We seek the pressure at which the lattice parameter a of NiCu4AgSn2 (R3m) comes to 4.30 Å, within 0.01 Å. Each run is a calculation with PET-OMat-S in UPET. Calculations can be run only at the settings 0, 2, 4 and 8 GPa.

At 0 GPa, the calculation yields 4.39 Å. The current value is too high. Since pressure usually shortens the lattice parameters, the setting should move accordingly. The next run uses 4 GPa. Its value is 4.34 Å.

A straight line through the last two runs reaches the target at about 7.2 GPa. The nearest available setting is 8 GPa, and it gives 4.30 Å. This value is close enough to the target of 4.30 Å. No further run is needed.